### Search for a target effective hole mass among crystals that contain oxygen

Which of 12 crystals that contain oxygen has an effective hole mass of 1.62 mₑ, within 0.10 mₑ? The effective hole mass is calculated for one candidate at a time with r2SCAN+D3(BJ) in VASP 6.6.1. The calculations use structures relaxed earlier with PBEsol. The band gap of each candidate, known from earlier calculations, is listed below.

```
candidate	band gap (eV)
Sn3PbO8 (Cmmm)	0.721
Li4SiO4 (Cmcm)	6.145
SrCaSn2O6 (Fm-3m)	2.421
Ga2O3 (R-3c)	3.426
SiGeAs2O (Cc)	1.020
La3Al3N2O6 (Cm)	2.929
Mg2GeSnO6 (R3)	3.899
Li4GeO4 (Cmcm)	4.965
Mg2SiGeO6 (R3)	5.471
SrCaO2 (Pnma)	3.725
Al2GaInO6 (Cm)	3.408
Bi2SeCl2O (P-4m2)	1.171
```

Candidates are selected according to a trend among crystals that contain oxygen: earlier results show that a larger band gap mostly goes with a larger effective hole mass.

1. The first calculation, of SrCaSn2O6, yields 1.03 mₑ.
2. To raise the result, Ga2O3, with a larger band gap of 3.426 eV, is calculated next: 1.38 mₑ.
3. A straight line through the last two results puts the target at a band gap of about 4.115 eV. Of those left, Mg2GeSnO6 comes nearest (3.899 eV) and gives 1.91 mₑ.
4. From the last two results, a linear estimate gives a band gap of about 3.640 eV. The closest candidate left is SrCaO2 (3.725 eV), which gives 1.39 mₑ.

No untried candidate has a band gap between 3.725 eV and 3.899 eV, the interval in which the sought crystal is expected to lie according to the results so far and the rule guiding the search. The search therefore closed with SrCaO2 as the closest case, at 1.39 mₑ.